Out of 12 crystals that contain manganese, we want the one with a maximum instantaneous d-shell moment of 2.44 μB, give or take 0.06 μB. Each candidate gets its own PBEsol+DMFT run in w2dynamics 1.1.5 on the bands of Quantum ESPRESSO 7.5. Structures first, then these numbers. The structures were relaxed with PBEsol. DMFT describes the paramagnet at 600 K. We already know the maximum lasting d-shell moment of each candidate from earlier calculations. Here they are.

| candidate | structure | max. lasting moment of a d shell (μB) |
|---|---|---|
| MnFeB | P4/nbm | 0.72 |
| Mn6AlGa | P4/mmm | 1.58 |
| Mn2FeNi | P2/m | 1.46 |
| Mn2NiS4 | C2/m | 1.19 |
| Mn3Ge | Cu3Au type | 1.92 |
| TiMnCo4Sn2 | P4/nmm | 3.55 |
| Mn4Co2SiSn | P-4m2 | 3.08 |
| MnFeCo2Ni | Fmm2 | 1.73 |
| Mn5CoSi6 | Immm | 1.18 |
| Mn2CdCo | F-43m | 3.38 |
| MnIr3 | Cu3Au type | 1.71 |
| Mn3B4 | Immm | 1.19 |

For crystals that contain manganese, a larger maximum lasting d-shell moment mostly goes with a larger maximum instantaneous d-shell moment. That is what earlier results show. So it guides our choice.

For MnIr3, the maximum instantaneous d-shell moment is 2.60 μB. That's our starting point. Too high. So next we want a smaller maximum lasting d-shell moment. That's Mn2FeNi, at 1.46 μB. It gives 2.48 μB. That does it. The value for Mn2FeNi is 2.48 μB, within range of 2.44 μB.